**CaHgAs (P-62m): adjusting share of As replaced by P to reach a set lattice parameter a**

This search aimed to find the share of As replaced by P that brings the lattice parameter a of CaHgAs (P-62m) to 7.40 Å, within 0.01 Å. All runs used PET-OMAD-S in UPET. Calculations could be set up at 0, 33.3, 66.7 and 100 % and at no other settings.

At 0 %, the first calculation gave 7.54 Å.

After the first run at the end of the range gave too high a value, the only settings left were on one side of it. We ran 33.3 % next. The result was 7.47 Å.

A straight line through the last two runs reached the target at about 67 %. The nearest available setting was 66.7 %, which gave 7.40 Å.

With that, the target was met and the search was closed.